Reaching a chosen volume per atom in BiSb3Te5Se (Cm) by adjusting the biaxial strain in the (100) plane

This work finds, by PBE+D3 calculations with CP2K 2026.2, the biaxial strain in the (100) plane for which the volume per atom of BiSb3Te5Se (Cm) equals 31.419 Å³ to within 0.060 Å³. The accessible settings are limited to -4.5, -3, -1.5 and 0 %.

We start at 0 % and obtain 32.517 Å³. Physical reasoning sets the next step: stretching a crystal usually gives it more volume. As the value is too high, the search continues at -3 % and obtains 31.798 Å³.

A straight line through the last two runs reaches the target near -4.6 %. The nearest available setting, -4.5 %, gives 31.380 Å³. This lies within the tolerance of the target, so the search ends after three runs.